Using r2SCAN in the unnamed plane-wave code, we searched for the strain along [001] under uniaxial stress at which the uniaxial stress of HfTi3O8 (C2/m) equalled 1.08 GPa within 0.20 GPa. Runs could be carried out only at -1.5, -0.75, +0.75 and +1.5 %, so the search was restricted to these settings.

A first run was made at -0.75 %. It gave -1.14 GPa. At this stage the value was too low. It is known that more stretching needs more tensile stress. The search therefore continued with +1.5 %, and the result was 2.39 GPa. From the last two runs, a linear estimate put the target at about +0.67 %. The nearest setting we could use was +0.75 %. It gave 1.19 GPa. The result was close enough to 1.08 GPa, within the tolerance, and the search stopped here.